The aim was to find the biaxial strain in the (010) plane at which the minimum direct gap of W3MoS8 (Imm2) reached 1.414 eV, within 0.010 eV. Calculations with PBE+D3(BJ) in VASP were used to answer this. The workflow allowed runs at -3, -2, -1 and 0 % and at no other settings.

The first run, at -2 %, gave 1.390 eV.

The result was too low. With only one point, the direction was unknown, so 0 % was tried next, and it gave 1.517 eV.

Because the target lay between the results for -2 % and 0 %, the search continued at -1 %. This gave 1.458 eV.

The workflow stopped without success. Neither -2 % nor -1 %, adjacent among the available settings, gave a result within the tolerance, although the target of 1.414 eV lay between them. -2 % was the closer, giving 1.390 eV. A linear estimate put the matching setting at about -1.6 %.